A crystal with a target minimum direct gap from a set of crystals of four elements

Among 13 crystals of four elements, we search for one with a minimum direct gap of 0.6 eV, within 0.1 eV. Candidates are calculated one at a time with PBE in Quantum ESPRESSO. Each candidate's formation energy, as obtained in earlier calculations, is given in the table.

| candidate | structure | formation energy (eV/atom) |
|---|---|---|
| KInSO | Pmm2 | -1.1111 |
| Mg3HgTe3S | P3m1 | -0.7769 |
| LuYAl2O6 | Fm-3m | -3.1377 |
| AlGaIn2S6 | P-6m2 | -0.6019 |
| Cd8Te3SeS4 | P3m1 | -0.5260 |
| ZnCdPb4O6 | Cm | -1.0266 |
| YScAlN3 | P3m1 | -1.4709 |
| HfTi2Ni3Sn3 | Imm2 | -0.5501 |
| RbSnIBr2 | P4/mmm | -1.1890 |
| ZrHfGe2O8 | Cm | -2.4446 |
| TaNbAg2O6 | C2/c | -1.9351 |
| Sr4NbBiO8 | C2/m | -2.4603 |
| Na2H2NCl | Pm | -0.5157 |

The choice is guided by earlier results for crystals of four elements: where the formation energy is higher, the minimum direct gap is mostly smaller.

1. The minimum direct gap of AlGaIn2S6, the first candidate, comes out as 0.2 eV.
2. This is too low, so a crystal with a lower formation energy is next: ZnCdPb4O6, at -1.0266 eV/atom. It gives 1.7 eV.
3. By a straight line through the two latest results, the target lies near a formation energy of -0.7152 eV/atom. Mg3HgTe3S, at -0.7769 eV/atom, is nearest and gives 0.6 eV.

This is within tolerance of the target, 0.6 eV, so this crystal is the one sought. The search took three runs.